Calculations with PBEsol in Quantum ESPRESSO 7.5 are used to find out at which biaxial strain in the (110) plane the in-plane stress of TiSiC2 (P-4m2) equals 2.3 GPa, to within 0.3 GPa. No run can be made at settings other than -2, -1, +1 and +2 %.

Starting at +1 %, the calculation returns 1.7 GPa. A result that is too low can be corrected with a known relation, namely that more stretching needs more tensile stress. Following it, the search continues at +2 %, which gives 3.0 GPa. Since +1 % and +2 % are neighbours among the available settings and their results bracket 2.3 GPa without either being within the tolerance, no setting satisfies the search. The best available is +1 %, at 1.7 GPa. Linear interpolation gives about +1.5 % for the target.